The aim is to find the biaxial strain in the (010) plane at which the strain normal to the plane of MgZn2O3 (Cmc2_1) reaches 1.150 %, within 0.200 %. Calculations with PBE in VASP 6.6.1 answer this. The search is restricted to -2, -1, +1 and +2 %, since runs are possible at these settings alone.

A first calculation is made at +2 %. It yields −2.015 %.

It is known that a crystal that is stretched in a plane usually gets thinner across it. With the current value too low, this fixes the side on which the next setting lies. The run at −1 % gave 1.039 %. This result lies within the tolerance, so the search ends here.